This section searches 11 crystals that contain oxygen for one with a band gap of 4.0 eV within 0.2 eV. Each candidate's band gap is calculated in turn with vdW-DF-cx, using VASP. Note on method: the structures were relaxed with r2SCAN ahead of, and independently of, the calculations reported here. For each candidate, the mean atomic mass is available in advance, as follows.

```
candidate,mean atomic mass (u)
SrRuO3 (I4/mcm),47
Ba2PdO3 (Immm),72
WO2 (rutile),72
ScAl3O6 (Cm),22
TiTa2NbO8 (Cmmm),53
Li3SbO4 (P-43n),26
Al2TeO2 (I4/mmm),43
ZrO2 (Pca2_1),41
SiGe3O8 (Pmmm),31
TiGe3O8 (Pmmm),33
HfO2 (Pnma),70
```

Previous results show a tendency, within crystals that contain oxygen, for a higher mean atomic mass to go with a smaller band gap. This informs the order in which candidates are examined.

A first calculation, for WO2, returns 0.0 eV.

Since the result is below the target, SiGe3O8 is chosen next for its lower mean atomic mass of 31 u. Its result is 2.5 eV.

With the value below the target, a candidate with a lower mean atomic mass is needed, and ScAl3O6 (22 u) gives 4.1 eV.

The result is within tolerance of the target, which identifies this as the crystal sought.